To locate the share of Sc replaced by Al that brings the formation energy of Sc3InO6 (Cm) to -2.7584 eV/atom (tolerance 0.0200 eV/atom), we carried out a series of PBEsol calculations with VASP. Calculations are available only at the following settings: 0, 33.3, 66.7 and 100 %.

At 0 %, the calculation gives -3.0789 eV/atom. A value below the target at the limiting setting restricted the search to the settings on the opposite side. Accordingly, 33.3 % was chosen for the second run, and it gave -2.8955 eV/atom. Drawing a straight line through the two most recent runs gives an estimate of about 58 %. The nearest setting available is 66.7 %, which yields -2.7701 eV/atom. The result is within the tolerance, so no further runs were required.